We search for the strain along [001] under uniaxial stress at which the uniaxial stress of NiCuHg2 (P4/mmm) reaches −0.250 GPa within 0.030 GPa, using PET-MAD-S 1.6 calculations in UPET. The available settings are limited to -1.6, -0.8, +0.8 and +1.6 %.

A first run at +0.8 % gives a value of 0.033 GPa. We know that more stretching needs more tensile stress. As the present value is too high, the search continues with −1.6 % and obtains −0.407 GPa. From a straight line through the two most recent runs, the target lies at roughly −0.74 %. At −0.8 %, the closest available setting, we find −0.241 GPa. The search therefore ends after three runs, since the result falls within the tolerance.